We looked for a crystal with a mean nearest-neighbour distance of 1.966 Å, give or take 0.030 Å, among 10 crystals that contain lithium. Candidates were calculated one by one with optB88-vdW in CP2K. For each candidate, the mean atomic mass is already available:

```
candidate     structure  mean atomic mass (u)
LiIO3              P6_3                  36.4
LiAu2         CdI2 type                 133.6
Li2O               Pnma                  10.0
LiAgTcCl6            R3                  47.2
SrLiP          P6_3/mmc                  41.8
KLi3F4            Pm-3m                  17.0
LiAgF2           P4/mmm                  38.2
LiBr          rock salt                  43.4
LiInSi     half-Heusler                  49.9
LiTaTe2        P6_3/mmc                 110.8
```

The choice is guided by earlier results for crystals that contain lithium, where the mean nearest-neighbour distance is mostly larger when the mean atomic mass is higher.

First up is SrLiP. Its mean nearest-neighbour distance comes out at 2.758 Å.

The result is above the target, so the next candidate should have a lower mean atomic mass. Li2O, with 10.0 u, comes out at 1.966 Å.

That matches the target of 1.966 Å, so the search ends here.